**Finding a desired work function among films with (100) faces**

We look among 11 films with (100) faces for one with a work function of 4.09 eV, within 0.06 eV. The work function is calculated for one candidate at a time, with PBEsol in GPAW.

The table lists the mean nearest-neighbour distance of each candidate, taken from earlier calculations.

```
candidate,crystal structure,film,mean nearest-neighbour distance (Å)
ScVAlAs(100),Pmn2_1,5.6 Å,2.5584
Mn2Sb(100),P4/nmm,5.8 Å,2.5014
FeS2(100),Pnnm,6.6 Å,2.1386
FeNi(100),P4/nmm,3.7 Å,2.3361
Mn2As(100),P4/nmm,5.3 Å,2.4084
Y2Pd2Pb(100),P4/mbm,3.9 Å,2.8003
Ge2SnPb(100),Pmn2_1,6.6 Å,2.7103
PtF4(100),Fdd2,7.0 Å,1.8768
HfSi(100),Pnma,13.6 Å,2.5508
Ni2CuSn(100),Ama2,4.2 Å,2.4852
In(100),I4/mmm,13.4 Å,3.2214
```

Earlier results for films with (100) faces show that a larger mean nearest-neighbour distance mostly goes with a smaller work function. This guides the choice. A first calculation, for FeNi(100), gives 4.41 eV. This is too high, so a crystal with a larger mean nearest-neighbour distance is next: Mn2As(100), with 2.4084 Å. It gives 4.13 eV. The tolerance is met. The search is complete after two runs.